### Searching films with (001) faces that contain fluorine for a chosen electron affinity

Among 8 films with (001) faces that contain fluorine, one with an electron affinity of 0.83 eV within 0.10 eV is the goal. We compute the electron affinity candidate by candidate with PBE in VASP.

Earlier calculations give the mean nearest-neighbour distance of each candidate, as the table below lists.

```
candidate     crystal structure                     film  mean nearest-neighbour distance (Å)
CaZnF4(001)              I4_1/a                   11.2 Å                                2.009
ZnF2(001)                rutile                    7.9 Å                                1.971
Rb2K3F5(001)                  –  14 Å, Rb at the surface                                2.708
MgF2(001)                rutile                    4.6 Å                                1.908
KF(001)               rock salt                    5.4 Å                                2.657
K3Ag2F5(001)                  –  14 Å, Ag at the surface                                2.549
KNa2F3(001)                   –   8 Å, Na at the surface                                2.472
RbF(001)              rock salt                   17.2 Å                                2.844
```

For films with (001) faces that contain fluorine, earlier results link a larger mean nearest-neighbour distance to a smaller electron affinity in most cases, and the search relies on this link.

We begin with KNa2F3(001) and obtain 1.91 eV. Since the value is too high, the search moves to KF(001), whose mean nearest-neighbour distance is larger at 2.657 Å. Its result is 0.90 eV. This crystal is the one the search looks for, so the search ends.